### Selecting among crystals that contain germanium by density of states near the Fermi level

We seek, among 12 crystals that contain germanium, a crystal whose density of states near the Fermi level is 0.102 states/eV per atom, to within 0.020 states/eV per atom. Candidates are calculated one after another with LDA in GPAW. The calculations start from structures relaxed with another method, rev-vdW-DF2. The table below lists the mean atomic masses of the candidates, which are already known.

| candidate | structure | mean atomic mass (u) |
|---|---|---|
| Mn2Ge2TeSe3 | Pm | 77.46 |
| VGe2As | R3m | 67.78 |
| WGe2 | I4/mmm | 109.70 |
| Si3GeSn2C4 | P3m1 | 44.23 |
| Mo2GePbTe6 | R3 | 123.73 |
| Ge2PbC3 | P3m1 | 64.75 |
| ZnSiGe2O5 | P3m1 | 35.41 |
| Si5GeC4 | P3m1 | 26.11 |
| Si4GeC3 | P3m1 | 27.63 |
| Ge2Sb2O5 | P-3m1 | 52.09 |
| GeSn5C4 | P3m1 | 71.42 |
| ZnGeO2 | P4/nmm | 42.50 |

For crystals that contain germanium, previous results link the two properties. A higher mean atomic mass usually comes with a higher density of states near the Fermi level. This guides the choice. The first candidate is Mo2GePbTe6. Its density of states near the Fermi level comes out as 0.584 states/eV per atom. The result exceeds the target. We therefore turn to ZnGeO2, whose mean atomic mass of 42.50 u is lower. Its value is 0.149 states/eV per atom. A linear estimate gives a mean atomic mass of about 33.72 u for the target. Of the candidates left, ZnSiGe2O5 lies closest, at 35.41 u. It gives 0.113 states/eV per atom. This lies within the tolerance. This crystal is the one that was sought.